Target for this series: a transverse strain of 0.14 % for HfWO4 (P4/mmm), within 0.03 %, by adjusting the strain along [001] under uniaxial stress. Calculations are done with PBEsol in VASP. No settings other than -1.5, -0.75, +0.75 and +1.5 % could be computed in this series.

A first calculation was made at +0.75 %. It gave −0.14 %. The present result is too low, and because a crystal that is stretched in one direction usually shrinks across it, the appropriate side of the range is clear. The next run, at −0.75 %, returned 0.14 %. This result falls within the accepted tolerance around the target of 0.14 %. No further setting was tested.